Matching a target electronic permittivity within crystals of three elements

This report follows a search among 12 crystals of three elements. The target is an electronic permittivity of 6.64 within 0.20, and we calculate each candidate with PBE in the unnamed plane-wave code. For each candidate, the band gap is already known from earlier calculations:

<table>
<tr><th>candidate</th><th>structure</th><th>band gap (eV)</th></tr>
<tr><td>Zr3Si3N8</td><td>Imm2</td><td>0.98</td></tr>
<tr><td>Mg2SnO4</td><td>spinel</td><td>1.94</td></tr>
<tr><td>Al2BN3</td><td>Cmc2_1</td><td>4.67</td></tr>
<tr><td>Cs2PtCl6</td><td>Fm-3m</td><td>2.02</td></tr>
<tr><td>MgCdTe2</td><td>Cm</td><td>1.36</td></tr>
<tr><td>SnPbO3</td><td>cubic perovskite</td><td>1.04</td></tr>
<tr><td>Cs2BrCl</td><td>R-3m</td><td>4.43</td></tr>
<tr><td>Rb2ZrCl6</td><td>Fm-3m</td><td>3.63</td></tr>
<tr><td>Si7SnC8</td><td>R3m</td><td>0.40</td></tr>
<tr><td>YAgO2</td><td>P6_3/mmc</td><td>2.50</td></tr>
<tr><td>Na3SI</td><td>R3m</td><td>2.49</td></tr>
<tr><td>CaCd3F8</td><td>Pm-3m</td><td>3.48</td></tr>
</table>

The choice follows a trend from earlier results for crystals of three elements: where the band gap is larger, the electronic permittivity is mostly lower.

The first candidate is Cs2PtCl6, and its electronic permittivity comes out at 2.92.

To bring the value up, we take Si7SnC8, a crystal with a smaller band gap of 0.40 eV. The result is 7.46.

By linear estimate from the last two results, the target lies near a band gap of 0.69 eV. The closest remaining candidate, Zr3Si3N8 at 0.98 eV, gives 7.85.

Against the rule of thumb, Zr3Si3N8 takes us further from the target. The band gap is clearly not all that counts, and we go on. To bring the value down, we take Mg2SnO4, a crystal with a larger band gap of 1.94 eV. The result is 3.91.

The linear estimate through the last two points is a band gap of 1.27 eV. The nearest candidate still open is MgCdTe2, with 1.36 eV. The result is 6.77.

This crystal meets the criterion, and the search closes.